For Ga2O3 (C2/m), we look for the biaxial strain in the (010) plane at which the density comes to 5.801 g/cm³, allowing a deviation of 0.010 g/cm³. Each run uses PBEsol in VASP. Calculations are available only at the following settings: 0, +1, +2 and +3 %.

The first run, at +3 %, gives 5.636 g/cm³.

Recall that stretching a crystal usually lowers its density. The value so far being too low, the next run takes +1 %, and the result is 5.802 g/cm³. That value lies close enough to the target of 5.801 g/cm³, and the search stops after two runs.